Matching a target minimum direct gap within a set of crystals of space group I2_12_12_1

Which of 11 crystals of space group I2_12_12_1 has a minimum direct gap of 1.3 eV, within 0.1 eV? We calculate the minimum direct gap with r2SCAN in the unnamed plane-wave code, one candidate after another.

Earlier calculations give the mean nearest-neighbour distance of each candidate, as the following table lists.

```
candidate	mean nearest-neighbour distance (Å)
AlAgSeS	2.37
LaHfNO2	2.18
GaInAsP	2.45
LiGaSeS	2.36
MgSiAsP	2.36
InAgPBr	2.52
LiInSeS	2.48
GaCuTeSe	2.48
Zn2HgS3	2.41
MgPbAsP	2.59
PNO	1.57
```

Earlier results establish a rule that holds for crystals of space group I2_12_12_1: as the mean nearest-neighbour distance rises, the minimum direct gap mostly falls. This rule steers the search.

Our first calculation, for GaCuTeSe, gives a minimum direct gap of 0.5 eV. To bring the result up, we take a crystal with a smaller mean nearest-neighbour distance, namely LiGaSeS at 2.36 Å. Its result is 3.1 eV. Drawing a straight line through the two latest results, we expect the target at a mean nearest-neighbour distance of about 2.44 Å. We take GaInAsP, at 2.45 Å the closest left, and obtain 1.0 eV. A straight line through the last two results crosses the target at a mean nearest-neighbour distance near 2.44 Å. We therefore calculate Zn2HgS3, whose mean nearest-neighbour distance of 2.41 Å is closest, and get 1.1 eV. This is too low, so we turn to a crystal with a smaller mean nearest-neighbour distance: AlAgSeS, with 2.37 Å, which gives 2.2 eV. None of the untried candidates has a mean nearest-neighbour distance between 2.37 Å and 2.41 Å, the range in which the results so far and the search rule place the wanted crystal. The search therefore ends after five runs without finding it. The closest value belongs to Zn2HgS3, at 1.1 eV.